# The pressure required for a set density in GaB3N4 (Imm2)

The task is to determine the pressure that brings the density of GaB3N4 (Imm2) to 3.317 g/cm³, allowing a deviation of 0.020 g/cm³. Each run is an r2SCAN+D3(BJ) calculation in VASP. Consider only 0, 2, 4, 6 and 8 GPa, since runs at any other setting are not possible here.

At 0 GPa, the calculation yields 3.149 g/cm³.

The current result is too low. It is known that pressure raises the density. The search therefore moves to 4 GPa, which gives 3.434 g/cm³.

A linear estimate based on the last two runs gives about 2.4 GPa. At 2 GPa, the nearest available setting, the result is 3.313 g/cm³.

This meets the target of 3.317 g/cm³ within the tolerance. The search ends after three runs.